Which of the crystals of space group P-4m2 has the wanted band gap

We search 9 crystals of space group P-4m2 for one with a band gap of 0.776 eV. A deviation of up to 0.090 eV is accepted. Each candidate is calculated in turn with G0W0@PBEsol in VASP 6.6.1. The geometries come from an earlier relaxation with PBEsol, a separate method.

Before the search, the mean atomic mass is known for all candidates. Here are the values.

```
candidate  mean atomic mass (u)
GaAlAs2                      62
GeSiC2                       31
ZrHfTi2O8                    41
SiSnC2                       43
YGaN2                        47
In4AsP3                      78
ScAlGa2N4                    33
ZrGeO4                       38
Zn2TeSe                      84
```

Earlier results for crystals of space group P-4m2 help here. In them, mean atomic mass and band gap mostly move in opposite directions. The choice of candidate follows from this.

The first crystal tried is ZrHfTi2O8. The result is 4.019 eV.

Since the result is too high, the next candidate has a higher mean atomic mass. It is In4AsP3, whose mean atomic mass is 78 u. The calculation gives 0.798 eV.

This value is close enough to 0.776 eV. The search is complete after two runs.